Pressure as a control parameter for the lattice parameter c of ZnGeN2 (R3m)

Calculations with PBEsol in GPAW are used to locate the pressure at which ZnGeN2 (R3m) has a lattice parameter c of 15.6059 Å, within 0.0200 Å. Calculations are available only at 0, 5, 10 and 15 GPa.

A first calculation at 15 GPa yields 15.3712 Å. So far the value is too low. It is known that pressure usually shortens the lattice parameters. The next run accordingly used 5 GPa and obtained 15.6134 Å.

This satisfies the tolerance around the target 15.6059 Å, and the search concludes after two runs. An interpolation between the calculated points puts exactly 15.6059 Å at about 5.31 GPa.